Calculations with PET-MAD-S 1.6 in UPET 0.3.1 serve to locate the biaxial strain in the (001) plane at which La3Ni4Si4 (Immm) reaches a density of 6.256 g/cm³, within 0.007 g/cm³. Runs are possible at -1, -0.5, 0, +0.5 and +1 % only, so the answer has to be one of these settings.

At -0.5 %, the first run yields 6.284 g/cm³.

With the value too high, the choice of the next setting follows from the fact that stretching a crystal usually lowers its density. It is +0.5 %, with a result of 6.218 g/cm³.

Linear estimation from the last two runs gives about -0.08 %. At 0 %, the closest setting available, the result is 6.251 g/cm³.

This is within the tolerance, and the search ends after three runs.